Ionisation energy as the selection criterion among sheets that contain titanium

Among 12 sheets that contain titanium, one with an ionisation energy of 6.151 eV, within 0.030 eV, was sought. Candidates were calculated one after another with r2SCAN+D3(BJ) in VASP 6.6.1.

For reference, the candidates' mean nearest-neighbour distances from earlier calculations were as follows.

| candidate | form | mean nearest-neighbour distance (Å) |
|---|---|---|
| Zr2TiSe6 | single layer | 2.6189 |
| HfTiS4 | 2 layers | 2.4489 |
| Hf2TiSe3S3 | 2 layers | 2.5239 |
| Hf4TiSe10 | 2 layers | 2.6276 |
| ZrHf2TiSe8 | single layer | 2.6154 |
| Hf2TiSe6 | single layer | 2.6077 |
| TiZnAs2S8 | 2 layers | 2.1972 |
| TiSn2Se6 | 2 layers | 2.6324 |
| HfTiSe2S2 | 2 layers | 2.4956 |
| TiSn2S6 | 2 layers | 2.4971 |
| ZrTi2Sn2Se10 | 2 layers | 2.6091 |
| TiS2 | 3 layers | 2.4168 |

Earlier data on sheets that contain titanium linked a larger mean nearest-neighbour distance with a lower ionisation energy in most cases. This relation, limited to sheets that contain titanium, directed the search.

The search began with Hf2TiSe3S3, which gave 5.954 eV.

Since the value fell short of the target, TiS2 was chosen for its smaller mean nearest-neighbour distance of 2.4168 Å. Its result was 6.053 eV.

Below target, so the search moved to a smaller mean nearest-neighbour distance: TiZnAs2S8 (2.1972 Å) gave 6.165 eV.

With this result inside the tolerance, the crystal was identified and no further candidates were examined. The search used three runs.